I looked for a crystal among 17 crystals of space group P3m1 whose band gap is 2.60 eV, allowing 0.10 eV either way, using HSEsol in VASP on one candidate at a time. I used structures relaxed with PBEsol as input for these calculations. The candidates and their mean atomic masses, which are already known:

| candidate | mean atomic mass (u) |
|---|---|
| CdPbTeSe | 132 |
| AlGaInP3 | 51 |
| AlIn3Sb4 | 107 |
| Sc2AlGa3N6 | 34 |
| Ga2AsP | 61 |
| Ga2SbN | 69 |
| Si3Sn | 51 |
| HgPbTe2 | 166 |
| Al2GaSbAs2 | 66 |
| Mg2HgTe3 | 105 |
| Ga2InSbP2 | 73 |
| CdPb2SeS2 | 112 |
| Al2SbAs | 63 |
| InBN2 | 38 |
| ScAlGaN3 | 31 |
| MgHg2SeS2 | 95 |
| Ga3AsP2 | 58 |

The choice is guided by earlier results for crystals of space group P3m1, where a higher mean atomic mass has mostly come with a smaller band gap.

Starting with Ga2SbN, I obtain a band gap of 0.00 eV.

The value falls short, so the next candidate is ScAlGaN3, with the lower mean atomic mass of 31 u. I get 2.51 eV.

That matches the target of 2.60 eV, so the search ends here after two runs.